### Finding the biaxial strain in the (001) plane that gives CsCdCl3 (cubic perovskite) the wanted maximum zone-centre phonon frequency without LO shift

The question for this entry: at which biaxial strain in the (001) plane does the maximum zone-centre phonon frequency without LO shift of CsCdCl3 (cubic perovskite) reach 257.58 cm⁻¹, within 2.00 cm⁻¹? We answer it with PBEsol calculations in VASP 6.6.1. Runs are possible only at 0, +1.5, +3 and +4.5 %.

A first calculation at 0 % yields 235.23 cm⁻¹. Because the first run already used an extreme setting and its value was too low, the search can only move in one direction. We tried +1.5 % next, which gives 246.93 cm⁻¹. The linear estimate from the two latest results is about +2.9 %. At +3 %, the nearest available setting, the result is 258.62 cm⁻¹. That is within the tolerance, so the search ends here.